The band gap of Ta2NbVO10 (Pm) depends on the biaxial strain in the (100) plane. Target: 1.76 eV, tolerance 0.01 eV. Each run is an r2SCAN calculation in VASP. We can run at -1, 0, +1 and +2 % and at no other setting.

The first run is at 0 %. It gives 1.73 eV. The value is below target. To find the direction, we run at −1 %. Result: 1.80 eV. No available setting hits the target. 1.76 eV lies between the results of the adjacent settings −1 % and 0 %, and both are outside the tolerance. The nearer one is 0 %, at 1.73 eV. A linear estimate places the target at about −0.4 %.